We want the minimum direct gap of Se2C (Pa-3) to come to 3.007 eV, give or take 0.020 eV, by changing the pressure. Each run is a calculation with HSE06 in VASP. The crystal structures used here had been relaxed beforehand with r2SCAN+rVV10. Only the following settings are available for runs: 0, 0.5, 1, 1.5 and 2 GPa.

At 2 GPa, the starting point, the result is 2.936 eV.

An initial calculation at the limit of the range gave a value below the target. Only settings in one direction are therefore left, and 1.5 GPa follows with 3.007 eV.

We have reached the target of 3.007 eV within the tolerance, which ends the search.